## The band gap of PbSeO3 (single layer) as a function of biaxial strain in its plane, with a search for a target value

Here I determine, with PBEsol calculations in the unnamed code, the biaxial strain in its plane at which PbSeO3 (single layer) has a band gap of 3.76 eV within 0.01 eV. The available settings are -1.5, 0, +1.5 and +3 %, and I have no runs between them.

The first run, at 0 %, gives 3.73 eV.

Too low so far. Since a single run does not fix the direction, I run at +1.5 % as well and get 3.65 eV.

The direction was wrong. At -1.5 %, on the other side, I get 3.80 eV.

The closest result I obtained is 3.73 eV, for 0 %. It is not within the tolerance of the target. The neighbouring settings -1.5 % and 0 % bracket 3.76 eV, and a straight line between their results crosses it at about -0.6 %.